## Finding the biaxial strain in the (0001) plane that gives AlGa3O6 (R3) the wanted band gap

I looked for the biaxial strain in the (0001) plane at which AlGa3O6 (R3) has a band gap of 5.02 eV, within 0.02 eV. The runs used HSE06@PBE in GPAW. Before these runs, the structures were relaxed with a different method, r2SCAN. Keep in mind that the settings are limited to -0.8, 0, +0.8 and +1.6 %.

The first run, at 0 %, gave 5.19 eV. That was above the target, and one run can't show the direction. A second run at +1.6 % gave 4.86 eV. A straight line through the last two runs reaches the target at about +0.82 %. The nearest available setting is +0.8 %. It gave 5.03 eV. This lies within the tolerance of the target. The search took three runs.